### The strain along [100] under uniaxial stress at which MgCu2Se2 (P-4m2) attains a chosen volume per atom

We ask at which strain along [100] under uniaxial stress the volume per atom of MgCu2Se2 (P-4m2) reaches 19.41 Å³, within 0.01 Å³, and answer this with PBE+D3(BJ) calculations in SIESTA. Runs are available at -0.5, 0, +0.5 and +1 % and at no other settings.

The first run, at +0.5 %, gives 19.37 Å³. The value so far is too low. Since stretching a crystal usually gives it more volume, the next run moved to +1 %, which gave 19.41 Å³. This is within the tolerance of the target value, so the search ends here after two runs.